### Finding the biaxial strain in the (001) plane that gives K5SnAs3 (P2_1/c) a chosen volume per atom

We want the volume per atom of K5SnAs3 (P2_1/c) to come to 33.96 Å³, within 0.02 Å³, and ask which biaxial strain in the (001) plane achieves this. The answer comes from PET-OMat-S calculations in UPET. The choice is restricted to -0.5, 0, +0.5 and +1 %, since these are the only settings at which a run can be made.

The first run, at 0 %, gives 33.81 Å³.
So far the value is too low. Physics gives a clear hint here: stretching a crystal usually gives it more volume. Following that hint, we move to +1 % and obtain 34.13 Å³.
The last two points, joined by a straight line, reach the target at about +0.47 %. At +0.5 %, the nearest setting, the result is 33.96 Å³.
This meets the tolerance, and no further runs are needed.